**The formation energy as a selection criterion for crystals that contain boron**

The task is to find, among 16 crystals that contain boron, one with a formation energy of -0.7523 eV/atom ± 0.0700 eV/atom. Candidates are calculated one after another with rev-vdW-DF2 in VASP 6.6.1. The table below summarises the volume per atom for each candidate, taken from earlier calculations.

| candidate | volume per atom (Å³) |
|---|---|
| GaB2N3 (C2/m) | 10.610 |
| InBSbAs (R3m) | 21.556 |
| AlB7P8 (Pmm2) | 16.853 |
| B3PN2 (Cm) | 9.652 |
| ScB2N3 (Amm2) | 9.403 |
| AlB2N3 (R-3c) | 10.318 |
| B5SbP6 (Amm2) | 16.994 |
| InB3N4 (P-6m2) | 12.101 |
| Ga3B3P2N4 (P-6m2) | 15.291 |
| AlB3As4 (Pmm2) | 19.778 |
| Al2B4AsN5 (Amm2) | 11.166 |
| B2AsN (Pmm2) | 13.563 |
| In3B3PN5 (P-6m2) | 14.420 |
| AlB3P2N2 (P-6m2) | 13.408 |
| GaBN2 (Amm2) | 11.255 |
| GaB5P2N4 (Amm2) | 12.166 |

The choice of candidates is guided by a trend seen in earlier results for crystals that contain boron: where the volume per atom is larger, the formation energy is mostly higher as well.

1. The first candidate is AlB3As4, with a formation energy of 0.4208 eV/atom.
2. The value is too high, so the search turns to a smaller volume per atom: AlB3P2N2, at 13.408 Å³, gives -0.1293 eV/atom.
3. The value is too high. We move to a smaller volume per atom and take ScB2N3 (9.403 Å³), which gives -0.9900 eV/atom.
4. The straight line through the two latest results reaches the target at a volume per atom near 10.509 Å³, so GaB2N3, at 10.610 Å³ the nearest remaining choice, is calculated next. It gives -0.7458 eV/atom.

With this the search is complete. This crystal meets the target of -0.7523 eV/atom within the tolerance.